# Selecting a crystal from crystals that contain indium by its band gap

Among 13 crystals that contain indium, we seek one whose band gap equals 2.64 eV within 0.08 eV, evaluating the candidates one after another with PBE0@PBE in GPAW 26.7.0. The crystal structures used here had been relaxed beforehand with a different method, PBE. Each candidate's mean atomic mass, already known, appears in the table below.

| candidate | mean atomic mass (u) |
|---|---|
| AlInAs2 (P-4m2) | 72.91 |
| Ga5InP6 (Cm) | 54.11 |
| InGe2SbTe5 (Cm) | 113.32 |
| GaInP2 (Cm) | 61.62 |
| AlInP2 (P3m1) | 50.94 |
| YAl2InN4 (Pm) | 39.21 |
| AlGa2InAs4 (Cm) | 72.62 |
| Al5InAs3P3 (Cm) | 47.28 |
| Al2Ga2InAs4P (Cm) | 63.89 |
| Al2GaInN4 (I-42m) | 36.82 |
| Al2GaInSb4 (P-4m2) | 90.69 |
| AlGaInP3 (Imm2) | 50.74 |
| Al2GaInN4 (P-4m2) | 36.82 |

Since earlier results for crystals that contain indium show a higher mean atomic mass mostly accompanying a smaller band gap, the search among them relied on this tendency.

The first candidate is AlGaInP3, whose band gap comes out as 2.78 eV. The value exceeds the target, so the next candidate has a higher mean atomic mass. This is Ga5InP6, with 54.11 u, and it gives 2.60 eV. That places it within the tolerance, and the search concludes after two runs.